### Selecting a crystal from crystals of four elements by its band gap

We search 14 crystals of four elements for a crystal with a band gap of 2.270 eV, accepting deviations up to 0.080 eV. Each candidate is calculated separately with PBEsol+D3(BJ) in SIESTA. The structures used here were not relaxed in the present calculations but had previously been relaxed with HSE06.

The following table lists the mean atomic mass of each candidate, which is already known.

| candidate | structure | mean atomic mass (u) |
|---|---|---|
| Li2HgSiSe4 | Aem2 | 69.80 |
| Zn4SiSn3P8 | C2 | 55.85 |
| Ba4BiPSe | I4mm | 124.03 |
| Al5Ga3Sb4As4 | Cm | 70.68 |
| Li2HgSiSe4 | I-4 | 69.80 |
| Ba2ZnAsN | P2_1/m | 85.79 |
| CuCSN | P6_3mc | 30.41 |
| Al5In3Sb4As4 | Cm | 79.13 |
| Li2HgSiSe4 | Ama2 | 69.80 |
| Ba4BiPS | I4mm | 117.33 |
| Li2HgSiSe4 | I-42m | 69.80 |
| Ba4BiPO | I4mm | 115.04 |
| LaLuAl2O6 | P4/mmm | 46.38 |
| CdCu2SiTe4 | Ama2 | 97.25 |

In earlier results for crystals of four elements, those with a higher mean atomic mass have mostly shown a smaller band gap, and the selection of candidates relies on this. As the first candidate we take Ba4BiPS. Its band gap comes out at 0.444 eV. Since the result lies below the target, we turn to a crystal with a lower mean atomic mass, namely Zn4SiSn3P8 at 55.85 u. It gives 1.189 eV. Because the last result is too low, we move to CuCSN, whose mean atomic mass of 30.41 u is lower. The calculation yields 2.268 eV. This lies within the tolerance around the target of 2.270 eV, so this crystal is the one sought, found after three runs.